Screening crystals with the Heusler structure for a target transverse speed of sound

Which of 13 crystals with the Heusler structure has a transverse speed of sound of 1.552 km/s, within 0.060 km/s? Candidates are calculated one at a time with PET-OMAD-S in UPET 0.3.1.

From earlier calculations, the candidates have the following values of volume per atom:

```
candidate  volume per atom (Å³)
ZrInNi2                    15.1
HfZnCu2                    14.1
Ga2IrRu                    13.5
HfGaNi2                    13.5
TiNbMo2                    15.8
LiAl2Pt                    13.8
TiNbRu2                    14.8
Ga2CoRu                    12.4
ScAlAu2                    17.2
TiAlCu2                    13.2
TiTaNb2                    17.2
Ga2RhRu                    13.3
LiSc2Rh                    16.9
```

Earlier results for crystals with the Heusler structure indicate that those with a larger volume per atom mostly have a lower transverse speed of sound, and the search uses this.

Run 1: Ga2CoRu, giving 2.911 km/s. Next, with a larger volume per atom: LiSc2Rh (16.9 Å³), giving 2.351 km/s. The result lies above the target, so the search moves to a larger volume per atom. ScAlAu2, at 17.2 Å³, gives 1.515 km/s. The search stops here, since this crystal matches 1.552 km/s.